# Looking through crystals of space group C2/m for the right band gap

We have 9 crystals of space group C2/m and want one whose band gap is 8.1 eV, give or take 0.2 eV. The band gap is calculated with GPAW 26.7.0 at the GLLB-SC level, one crystal at a time. A separate method, PBEsol, was used to relax the crystal structures before these calculations were run. The following table gives the mean atomic mass of each candidate. These values are already known.

| candidate | mean atomic mass (u) |
|---|---|
| LiCuO2 | 26 |
| KCuO2 | 34 |
| Sc2AlN3 | 26 |
| SnPb4Se4S | 130 |
| K2MgHfO4 | 43 |
| CdCu2SnO4 | 53 |
| NaCuO2 | 30 |
| RuOs3P8 | 77 |
| Al2O3 | 20 |

A helpful pattern from earlier results on crystals of space group C2/m is that a higher mean atomic mass usually comes with a smaller band gap. We follow it when choosing.

1. We start with SnPb4Se4S, whose band gap comes out as 0.4 eV.
2. The result is below the target, so the next candidate should have a lower mean atomic mass. We choose KCuO2, with 34 u, and get 1.8 eV.
3. That is too low, so we pick a crystal with a lower mean atomic mass: Al2O3, whose mean atomic mass is 20 u. It gives 8.0 eV.

The result is near enough to 8.1 eV, and this crystal is the one we wanted.